Here we search for the biaxial strain in the (001) plane that gives TiO2 (P4_2/mnm) a maximum zone-centre phonon frequency without LO shift of 795 cm⁻¹, with a tolerance of 2 cm⁻¹, by running r2SCAN calculations in the unnamed code. Runs are available at -1, -0.5, 0, +0.5 and +1 % and at no other settings.

Starting at 0 %, the calculation returns 812 cm⁻¹. Since the value is too high and one run gives no direction, we probe at -1 %. This gives 831 cm⁻¹. From a linear estimate through the last two runs we get about +0.89 %, so we run at the nearest available setting, +1 %. It gives 794 cm⁻¹. That is within the tolerance, and no further runs are needed.